Picking a crystal with a set density of states near the Fermi level from crystals that contain iridium

This brief searches 12 crystals that contain iridium for one whose density of states near the Fermi level is 0.65 states/eV per atom, to within 0.05 states/eV per atom. Each candidate is calculated in turn with LDA, using VASP. Before these calculations, all structures were relaxed with PBEsol.

Each candidate is listed here with its mean atomic mass, which needs no new calculation.

```
candidate           mean atomic mass (u)
Co3Ir (P-6m2)                         92
Al5Ni2IrRu2 (P4mm)                    65
IrMo3 (Pm-3n)                        120
NiIrSi4 (R-3m)                        61
ScIrSi3 (I4mm)                        64
CuIr (P4/mmm)                        128
Fe2CoIr (Cmmm)                        91
CuIr2 (fluorite)                     149
Pd2Ir2Si3Ge (Pm)                      94
AlIr7 (I4/mmm)                       172
ZrIrMo2Si4 (Pm)                       73
Al4Pt3Ir (R3)                        111
```

Within crystals that contain iridium, those with a higher mean atomic mass have mostly shown a higher density of states near the Fermi level in earlier results, and this guides the search.

Calculating Fe2CoIr first gives a density of states near the Fermi level of 1.01 states/eV per atom.

This is too high, so a crystal with a lower mean atomic mass is tried next: ScIrSi3, whose mean atomic mass is 64 u. It gives 0.33 states/eV per atom.

A linear estimate based on the last two results points to a mean atomic mass of about 77 u, and ZrIrMo2Si4, the nearest remaining candidate at 73 u, yields 0.75 states/eV per atom.

Next comes Al5Ni2IrRu2, whose mean atomic mass of 65 u is closest to the linear estimate of 71 u. Its result is 0.45 states/eV per atom.

The search ends here without a match. From the results so far and the rule that guided the search, the wanted crystal should have a mean atomic mass between 65 u and 73 u, but none of the untried candidates falls in that range. The closest result came from ZrIrMo2Si4, at 0.75 states/eV per atom.